# Finding a target Young's modulus among crystals of space group P4/nmm

We search 10 crystals of space group P4/nmm for a Young's modulus of 35 GPa within 8 GPa, running PET-OMAD-S in UPET 0.3.1 on one candidate after another. The following table gives the mean nearest-neighbour distance of the candidates, taken from earlier calculations.

```json
[
  {"candidate": "SrIF", "mean nearest-neighbour distance (Å)": 2.78},
  {"candidate": "NbAgSi2", "mean nearest-neighbour distance (Å)": 2.62},
  {"candidate": "CaClF", "mean nearest-neighbour distance (Å)": 2.53},
  {"candidate": "BaCuSF", "mean nearest-neighbour distance (Å)": 2.49},
  {"candidate": "WO3", "mean nearest-neighbour distance (Å)": 1.83},
  {"candidate": "TaSiAs", "mean nearest-neighbour distance (Å)": 2.60},
  {"candidate": "NaLiSe", "mean nearest-neighbour distance (Å)": 2.69},
  {"candidate": "HfAgSi2", "mean nearest-neighbour distance (Å)": 2.68},
  {"candidate": "NaMgBi", "mean nearest-neighbour distance (Å)": 3.05},
  {"candidate": "AgMo", "mean nearest-neighbour distance (Å)": 2.66}
]
```

Within crystals of space group P4/nmm, a larger mean nearest-neighbour distance mostly means a lower Young's modulus, as earlier results show. This trend steers the selection.

The first calculation, for TaSiAs, returns a Young's modulus of 238 GPa. That is too high, so the next candidate has a larger mean nearest-neighbour distance: NaMgBi, at 3.05 Å. It gives 35 GPa. This crystal satisfies the target of 35 GPa within the tolerance, and the search closes after two runs.